Finding a crystal with a given density among crystals that contain copper

Calculations with SevenNet-l3i5 in SevenNet 0.13.0 are used to search 13 crystals that contain copper. The target is a density of 4.70 g/cm³, with a tolerance of 0.30 g/cm³. One candidate is calculated at a time.

We already know the mean atomic mass of all candidates. It is listed below.

```
candidate,structure,mean atomic mass (u)
Cu3Si2GeP6,C2,42
ScZr2CuO6,I-42m,39
NiCu2Ag3Bi2,R3m,116
Sc2CuSiN4,P-6m2,30
Li2Al3CuO6,C2/m,21
TiAlCuPt,P4mm,83
CuPt,P4/mmm,129
Be2Cu,cubic Laves,27
Li4NbCu3O8,C2/m,27
Cu5Au3O4,C2,81
Cu6PdRuN2,P4/mmm,62
ZnCuO2,I4_1/amd,40
GdCu5,P6/mmm,79
```

We draw on earlier results for crystals that contain copper. In these, a higher mean atomic mass usually comes with a higher density. The search is guided accordingly.

The first candidate is NiCu2Ag3Bi2. Its density comes out as 10.37 g/cm³.

The value is too high. A lower mean atomic mass is called for, so Cu6PdRuN2 comes next (62 u). The result is 8.83 g/cm³.

The result lies above the target. We therefore turn to a crystal with a lower mean atomic mass: Li2Al3CuO6, at 21 u. Its value is 3.83 g/cm³.

Too low. We move to a higher mean atomic mass and select Be2Cu, with 27 u. There the value is 4.96 g/cm³.

The search is complete after four runs. This is the crystal sought.